To find which of 13 films that contain zirconium reaches an ionisation energy of 4.589 eV to within 0.100 eV, candidates were calculated in turn using PBEsol as implemented in Quantum ESPRESSO.

Earlier calculations give the mean nearest-neighbour distance for each candidate, as shown below.

| candidate | crystal structure | film | mean nearest-neighbour distance (Å) |
|---|---|---|---|
| ZrNF(110) | half-Heusler | 7.3 Å | 2.08 |
| ZrCdN2(10-10) | R-3m | 3.8 Å | 2.14 |
| BaSrZr2O6(100) | I-42m | 5.8 Å | 2.10 |
| ZrSi3O8(100) | Cmmm | 9.1 Å | 1.77 |
| Sr2ZrTiO6(100) | I4/m | 11.2 Å | 2.04 |
| ZrPtGe(110) | half-Heusler | 4.3 Å | 2.55 |
| ZrTiO4(001) | P2_1 | 10.1 Å | 1.96 |
| ZrS2(010) | P2_1/c | 6.3 Å | 2.42 |
| ZrSiC2(11-20) | P6_3mc | 6.6 Å | 1.91 |
| SrZrO3(001) | Pnma | 5.8 Å | 2.08 |
| ZrSiO4(110) | I4_1/amd | 9.4 Å | 1.72 |
| ZrSiSe(100) | P4/nmm | 7.2 Å | 2.60 |
| ZrGeO4(001) | I4_1/a | 10.5 Å | 1.83 |

For films that contain zirconium, earlier calculations indicate that the ionisation energy is mostly lower where the mean nearest-neighbour distance is larger. The search made use of this. Starting with ZrSi3O8(100), the calculation gives an ionisation energy of 6.849 eV. As the value is above the target, ZrCdN2(10-10) is chosen next for its larger mean nearest-neighbour distance of 2.14 Å, and it gives 4.527 eV. Its result meets the target of 4.589 eV within the tolerance, which identifies it as the crystal sought.